Which of 9 crystals of space group C2 has a band gap of 6.720 eV, within 0.200 eV? The band gap is calculated for one candidate at a time with PBE0@PBE in GPAW. Structural relaxation preceded the calculations and was done with PBEsol.

Known values of mean atomic mass for all candidates:

| candidate | mean atomic mass (u) |
|---|---|
| Al2B3N5 | 15.64 |
| Si3GeO8 | 23.74 |
| CdHg2Te3 | 149.40 |
| Li4YTaO6 | 32.80 |
| Na4IrRuO6 | 40.10 |
| CdHg2Se3 | 125.08 |
| CdHg2S3 | 101.63 |
| MgZn4CdSe6 | 72.67 |
| SiSn3O8 | 42.68 |

For crystals of space group C2, earlier results point to a trend: a higher mean atomic mass mostly comes with a smaller band gap. The choice of candidates follows it.

The first candidate is CdHg2Se3, with a band gap of 1.807 eV. Since the result is too low, the next candidate has a lower mean atomic mass. Si3GeO8, with 23.74 u, gives 7.517 eV. The last two results, joined by a straight line, point to a mean atomic mass of about 37.89 u. Taking Na4IrRuO6 (40.10 u), the closest remaining, gives 1.583 eV. Linear estimate from the last two results: a mean atomic mass of about 25.94 u. Nearest among those left is Li4YTaO6 with 32.80 u. Its result is 6.593 eV. With this crystal found, the search is complete after four runs.